Selecting among crystals that contain tellurium by their maximum zone-centre phonon frequency without LO shift

The question addressed here is which of 12 crystals that contain tellurium reaches a maximum zone-centre phonon frequency without LO shift of 229.5 cm⁻¹, allowing a deviation of 8.0 cm⁻¹. Candidates were calculated singly with Stillinger-Weber in LAMMPS. The following table lists the bulk modulus of each candidate, taken from earlier calculations.

| candidate | structure | bulk modulus (GPa) |
|---|---|---|
| ZnCdTe2 | P3m1 | 48 |
| Zn3CdTe3S | Pm | 60 |
| Cd2Hg2TeS3 | P3m1 | 58 |
| CdHg4Te5 | R3m | 42 |
| Cd2Hg3Te3Se2 | Cm | 46 |
| Zn2TeSe | P-4m2 | 75 |
| Hg4TeSe3 | Pmm2 | 49 |
| Cd4TeS3 | P-43m | 56 |
| ZnHg2Te2S | Imm2 | 55 |
| Cd5TeSe2S2 | Imm2 | 54 |
| Zn4Te2SeS | P3m1 | 87 |
| Cd8Te6SeS | Pmm2 | 46 |

Within crystals that contain tellurium, the bulk modulus and the maximum zone-centre phonon frequency without LO shift have mostly risen together in earlier results, those with a higher bulk modulus having a higher maximum zone-centre phonon frequency without LO shift. The next candidate is chosen accordingly. The value obtained for ZnHg2Te2S, the starting candidate, is 405.6 cm⁻¹. To lower the result, a candidate with a lower bulk modulus is needed. CdHg4Te5, at 42 GPa, gives 197.9 cm⁻¹. The value lies below the target. ZnCdTe2, whose bulk modulus is higher at 48 GPa, is therefore calculated next and gives 265.3 cm⁻¹. As the result exceeds the target, the search moves to a lower bulk modulus. The next candidate, Cd2Hg3Te3Se2 (46 GPa), yields 234.0 cm⁻¹. The result falls within the tolerance, so this crystal is the one that was looked for, and the search ends after four runs.